For Si2GeSn3N8 (Pm), we look for the pressure that brings the mean nearest-neighbour distance to 1.836 Å, allowing a tolerance of 0.001 Å. Each run is a calculation with r2SCAN in VASP. The calculations are limited to a fixed set of settings, namely 0, 2, 4 and 6 GPa, and no values in between are available.

Starting at 0 GPa, we find 1.841 Å. The value so far is too high. Since pressure usually brings the atoms closer together, the next setting should lie on the side this indicates, and so we take 4 GPa, which gives 1.831 Å. If we draw a straight line through the last two points, it meets the target near 2.0 GPa. We take 2 GPa, the closest setting we have, and obtain 1.836 Å. That meets the tolerance, and we can stop after three runs.